For RuMo (WC type), I want the thickness of a film with (11-20) faces that puts the surface energy at 2.840 J/m², within 0.006 J/m². The runs use PET-MAD-S 1.6 in UPET 0.3.1. Only the settings 5.5, 6.9, 8.2 and 9.6 Å can be calculated here.

My first run is at 5.5 Å and yields 2.961 J/m². At the extreme setting used first, the computed value is too high. The remaining settings lie on a single side, and 6.9 Å is taken next. It gives 2.898 J/m².

The last step went the right way but not far enough, so I go on to 8.2 Å. It gives 2.842 J/m². This result is within the tolerance, which ends the search after three runs.